Calculations with r2SCAN in VASP 6.6.1, made for one candidate at a time, are to find which of 10 crystals of four elements has an effective hole mass of 0.50 mₑ, within 0.07 mₑ.

The table below lists the band gap of each candidate, taken from calculations made earlier.

```json
[
  {"candidate": "Ba3CaTa2O9 (P6_3/mmc)", "band gap (eV)": 4.17},
  {"candidate": "GaBSbP (P3m1)", "band gap (eV)": 0.86},
  {"candidate": "Ca8BiAs3O2 (Amm2)", "band gap (eV)": 1.54},
  {"candidate": "Y2GaTlO6 (R3)", "band gap (eV)": 2.00},
  {"candidate": "La3Lu4ScS12 (Pm)", "band gap (eV)": 2.30},
  {"candidate": "Zr2NiPtGe2 (P-4m2)", "band gap (eV)": 0.49},
  {"candidate": "Mg3Zn3Te5Se (P3m1)", "band gap (eV)": 1.45},
  {"candidate": "ScAl3Ga2N6 (C2/m)", "band gap (eV)": 3.42},
  {"candidate": "AlAu2BiO4 (P-3m1)", "band gap (eV)": 0.54},
  {"candidate": "Al2SnPbO6 (R3)", "band gap (eV)": 1.74}
]
```

The choice of candidates rests on earlier results for crystals of four elements: in these, a larger band gap usually comes with a larger effective hole mass.

First, Y2GaTlO6 is calculated. Its effective hole mass comes out as 2.02 mₑ. The result is too high. The next candidate therefore has a smaller band gap: Zr2NiPtGe2, at 0.49 eV, which gives 0.46 mₑ. It is thus the crystal that was looked for.